Calculations with non-SCC DFTB+LJ, run in DFTB+, are used here to find the thickness of a hydrogen-capped film with (110) faces that brings the band gap of C (diamond) to 8.09 eV within 0.10 eV. Runs are possible at 3.8, 10.1, 16.4 and 22.7 Å, and at no other settings.

Starting at 3.8 Å, the calculation gives 9.63 eV. With the first run at a limit of the range and its value too high, the remaining candidates all lie on one side. Trying 10.1 Å next gives 8.06 eV. With that, the target of 8.09 eV is met within the tolerance after two runs.